## Finding the biaxial strain in the (10-10) plane at which SiGe (P-6m2) reached a chosen volume per atom

For SiGe (P-6m2), the biaxial strain in the (10-10) plane was varied to bring the volume per atom to 21.265 Å³, within 0.040 Å³. Each run was a Tersoff calculation in LAMMPS 22 Jul 2025. Runs were possible only at the settings 0, +0.8, +1.6 and +2.4 %, so the calculations were limited to these values.

The search began at +1.6 %, with a result of 21.764 Å³. At this point the value was too high. From physics, stretching a crystal usually gives it more volume. Following this, +0.8 % was run next and gave 21.519 Å³.

A linear estimate from the last two runs put the target at about −0.03 %. The closest setting available was 0 %, and the run there gave 21.275 Å³. As this was close enough to 21.265 Å³, the search was finished.